Among 11 crystals of space group Cmmm, we seek one whose band gap is 1.23 eV, to within 0.20 eV. Each candidate is calculated in turn with HSE06@PBE, using GPAW. The structures on which these results rest had been relaxed with PBEsol beforehand. For all candidates, the mean atomic mass is known in advance. The values are as follows.

```
candidate  mean atomic mass (u)
MgCdF4                    35.45
Y3GaN4                    49.06
Bi4TeSeO4                110.65
Mg3ZnS2O2                 29.30
CaCdF4                    38.08
KLiTa2O6                  50.39
ZnCd3S4                   66.36
SiGe2PbO8                 42.38
ZrHfS4                    66.33
BeCdF4                    32.90
Zr3HfO8                   48.35
```

Earlier results for crystals of space group Cmmm show that those with a higher mean atomic mass mostly have a smaller band gap. This guides the choice of the next candidate. The first candidate is Mg3ZnS2O2. Its band gap comes out as 3.67 eV. Too high a value calls for a higher mean atomic mass. The next candidate is KLiTa2O6, at 50.39 u, and it yields 4.01 eV. The result for KLiTa2O6 does not follow the expected tendency, moving away from the target. We conclude that the mean atomic mass is not all that counts and carry on. Since the value is too high, the next candidate should have a higher mean atomic mass. We choose ZnCd3S4 (66.36 u), which gives 1.09 eV. This meets the requirement, and the search is complete after three runs.